### Selecting one of the crystals that contain aluminium by bulk modulus

Among 14 crystals that contain aluminium, one is sought whose bulk modulus equals 47.89 GPa to within 4.00 GPa. Calculations with PBE in Quantum ESPRESSO are made for a single candidate at a time. The candidates and their formation energy, as obtained in earlier calculations, are tabulated below.

| candidate | structure | formation energy (eV/atom) |
|---|---|---|
| AlGa2P2N | Imm2 | −0.4264 |
| TiTaAl5Co | P4/mmm | −0.2332 |
| Al2CuAg | P2/m | −0.0516 |
| Al3InN4 | P-43m | −0.9451 |
| AlIn2AsP2 | P3m1 | −0.3249 |
| ScAlCu2O4 | P-3m1 | −2.1402 |
| Al2GaInN4 | Pm | −0.7335 |
| Al3InN4 | Cmmm | −0.6808 |
| Al3Pb | Cu3Au type | 0.2871 |
| Al2PN | R3m | −0.6712 |
| MnAl | P4/mmm | −0.2747 |
| Al2CuAu | P2/m | −0.1988 |
| YAl2InN4 | P-42m | −0.8931 |
| La2AlGaO6 | R-3 | −2.9559 |

In earlier work on crystals that contain aluminium, those with a higher formation energy were mostly found to have a lower bulk modulus. Candidates are picked with this in mind. Starting with AlIn2AsP2 gives a bulk modulus of 61.51 GPa. This is too high, so a crystal with a higher formation energy comes next: Al2CuAg, whose formation energy is −0.0516 eV/atom. It gives 99.44 GPa. The rule of thumb fails for Al2CuAg, whose result lies further from the target, so the formation energy cannot be all that matters. The search continues from here. With the value above the target, a candidate with a higher formation energy is needed, and Al3Pb (0.2871 eV/atom) gives 49.89 GPa. The result is within tolerance of the target, which identifies this as the crystal sought.